**Finding the pressure at which AlMoN2 (P-3m1) has the required Fermi velocity**

This section looks for the pressure at which the Fermi velocity of AlMoN2 (P-3m1) is 6.67 ×10⁵ m/s, within 0.01 ×10⁵ m/s. All runs use PBEsol in VASP. The accessible settings are limited to 0, 1.5, 3 and 6 GPa, and no intermediate values can be run.

The first run, at 0 GPa, gives 6.56 ×10⁵ m/s. With the first run at the end of the available range and its result too low, all remaining candidates lie on one side. 3 GPa is tried next and gives 6.62 ×10⁵ m/s. A straight line through the last two runs reaches the target at about 5.5 GPa. The nearest available setting is 6 GPa, which gives 6.67 ×10⁵ m/s. This meets the target of 6.67 ×10⁵ m/s within the tolerance, and no further runs are needed after three runs.